The question addressed here is what biaxial strain in the (0001) plane gives Mg (hcp) a strain normal to the plane of 2.82 %, to within 0.20 %. Each step is a calculation with r2SCAN, carried out in the unnamed code. The available settings are limited to -3, -1.5, +1.5 and +3 %.

The first run, at -1.5 %, gives 1.13 %.

The current value is too low, and a crystal that is stretched in a plane usually gets thinner across it. The search therefore continued with -3 %, which produced 2.91 %. With 2.91 % at -3 %, the condition is satisfied and the search ends after two runs.